## Which of the crystals that contain aluminium has the elastic constant C13 we are after?

This example shows how to search 12 crystals that contain aluminium for an elastic constant C13 of 55.5 GPa, to within 5.0 GPa, by calculating the elastic constant C13 of one candidate at a time with MEAM in LAMMPS. From earlier calculations we already know the volume per atom of each candidate:

| candidate | structure | volume per atom (Å³) |
|---|---|---|
| Al3Fe4 | I4/mmm | 12.528 |
| MgAl7 | R-3m | 17.300 |
| Al4Co | R-3m | 15.018 |
| Al5Co4Ni | P4/m | 11.757 |
| AlN | wurtzite | 10.440 |
| TiAl2Ni3 | P-3m1 | 12.209 |
| AlPd8 | I4/mmm | 14.335 |
| Al5CoNi4 | P4/mmm | 11.900 |
| Al3Co | P-6m2 | 14.836 |
| MgAl | R-3m | 19.884 |
| AlNi | R-3m | 12.848 |
| Al3Co | P4/mmm | 14.093 |

A helpful pattern from earlier results on crystals that contain aluminium is that a larger volume per atom usually comes with a lower elastic constant C13. We follow it when choosing. Our first calculation is for TiAl2Ni3, and it gives 90.3 GPa. The result is above the target, so the next candidate should have a larger volume per atom. We choose AlPd8, with 14.335 Å³, and get 172.9 GPa. Against the rule of thumb, AlPd8 takes us further from the target. This shows that volume per atom is not the only thing that matters, but we continue. Since the value is too high, we look for a larger volume per atom. MgAl has 19.884 Å³, and its result is 36.0 GPa. Since the value is too low, we look for a smaller volume per atom. MgAl7 has 17.300 Å³, and its result is 53.3 GPa. This is within the tolerance, so this crystal is the one we were looking for.